Searching among crystals of space group Cm for a chosen transverse speed of sound

Calculations with PET-MAD-S 1.6 in UPET are made one candidate at a time, to find which of 9 crystals of space group Cm has a transverse speed of sound of 3.08 km/s, within 0.08 km/s. Known values of mean atomic mass for all candidates are collected below.

| candidate | mean atomic mass (u) |
|---|---|
| Si4Ge4PbC | 62.21 |
| Al6GaAs6N | 49.65 |
| WMoP3N | 64.45 |
| Ti2WMoO8 | 41.96 |
| NbV3N5 | 35.09 |
| Cd3Hg2Te4S | 128.09 |
| GeSn2C | 80.52 |
| Al3In2Sb2As3 | 77.89 |
| Nb3VN5 | 44.41 |

For crystals of space group Cm, earlier calculations suggest that the transverse speed of sound is mostly lower when the mean atomic mass is higher. The choice of candidates follows that trend.

The first candidate is Al3In2Sb2As3, and its transverse speed of sound comes out as 2.46 km/s. Since the value is below the target, Si4Ge4PbC follows, its mean atomic mass of 62.21 u being lower. It returns 3.06 km/s. This crystal fits, and the search ends here.